### Point defects in crystals that contain iodine screened for maximum gap near the Fermi level

Among 9 point defects in crystals that contain iodine, I searched for one with a maximum gap near the Fermi level of 2.1 eV, within 0.1 eV. The calculations used PBE in Quantum ESPRESSO, one candidate per run.

The distance to the site's neighbours of every candidate is already known from earlier calculations. I have listed them below.

```
candidate  crystal structure                                                                 defect  mean distance to neighbours (Å)
CuAgHgI4                P222                                             Ga-doped, cell of 28 atoms                             2.85
RbKIBr                P4/mmm                                                               12.5% Ba                             3.37
Y3C2I                  P-3m1                                              N-doped, cell of 24 atoms                             2.54
Sr2TlAsI2              P-6m2  In-doped, +0.75% biaxial strain in the (0001) plane, cell of 24 atoms                             3.54
Cs4HI2F                 Cmmm                                             Cl-doped, cell of 32 atoms                             3.31
ZrPI                       –                                                          25% Te, sheet                             2.99
CsPbI3                I4/mcm                                                                8.33% S                             2.64
RbI                rock salt                                             Te-doped, cell of 32 atoms                             3.77
BaIF                  P4/nmm                                             Te-doped, cell of 24 atoms                             4.05
```

Among point defects in crystals that contain iodine, a larger distance to the site's neighbours mostly goes with a larger maximum gap near the Fermi level. That is what earlier results show. It guided my choice here.

N-doped Y3C2I came first. Its maximum gap near the Fermi level is 0.3 eV. Too low, so I picked Cl-doped Cs4HI2F, whose distance to the site's neighbours is larger at 3.31 Å. Its result is 2.9 eV. The linear estimate from the last two results points to a distance to the site's neighbours near 3.07 Å. The closest remaining candidate is ZrPI with 25% Te, with 2.99 Å. Its result is 1.1 eV. I stopped the search after three runs without a match. We were aiming for 2.1 eV. The results and the search rule put the wanted distance to the site's neighbours between 2.99 Å and 3.31 Å. No candidate left untried has a distance to the site's neighbours in that window. The closest was Cl-doped Cs4HI2F, with 2.9 eV.